# Strain along [110] under uniaxial stress as a route to a target transverse strain in Mg2ZnCdO4 (P4/mmm)

The question is at which strain along [110] under uniaxial stress the transverse strain of Mg2ZnCdO4 (P4/mmm) reaches 0.53 %, within 0.05 %. Calculations with PBE in VASP answer it. Calculations are available only at -2, -1, +1 and +2 %, so the answer must be chosen from these settings.

A first calculation at +1 % yields −0.27 %.
Because a crystal that is stretched in one direction usually shrinks across it, a value that is too low calls for a move to −2 %. That setting gives 0.56 %.
This agrees with the target of 0.53 % within the tolerance, so the search ends after two runs.